The task is to find the biaxial strain in the (001) plane at which Zn2TeS (P-4m2) has a density of 5.505 g/cm³, to within 0.009 g/cm³. The answer is sought through PBEsol+D3(BJ)+U calculations in VASP. Only the settings -1.5, 0, +1.5 and +3 % may be used for the runs.

The search begins at 0 %, which gives 5.432 g/cm³. It is known that stretching a crystal usually lowers its density. With the current value too low, the appropriate next setting is therefore -1.5 %, giving 5.499 g/cm³. That result lies within the tolerance, and the search is complete.